### Crystals of space group Cm: selection by density

The aim is to find, among 11 crystals of space group Cm, one with a density of 4.82 g/cm³ to within 0.10 g/cm³. Candidates are calculated one after another using PET-OMat-S+D3(BJ) in UPET. Known values of the mean atomic mass for all candidates appear in the table below.

| candidate | mean atomic mass (u) |
|---|---|
| W5Se4S6 | 95.16 |
| ScAlO3 | 23.99 |
| MoTeSe | 100.84 |
| Zr3SnO8 | 43.36 |
| AlGaIn2N4 | 47.80 |
| Ga8Te2Se3S3 | 71.63 |
| Hf2Sn2Se5S3 | 90.45 |
| Ga3InS4 | 56.53 |
| AlGa3SbAs3 | 72.83 |
| ScIn3N4 | 55.68 |
| Ga4Te2SeS | 80.64 |

For crystals of space group Cm, earlier results indicate that the density is mostly higher where the mean atomic mass is higher. This trend guides the choice. Calculation begins with Ga3InS4, which gives 4.17 g/cm³. Too low a result leads to Ga8Te2Se3S3, a candidate with a higher mean atomic mass (71.63 u). The calculation gives 4.79 g/cm³. That crystal meets the target of 4.82 g/cm³, and the search stops here.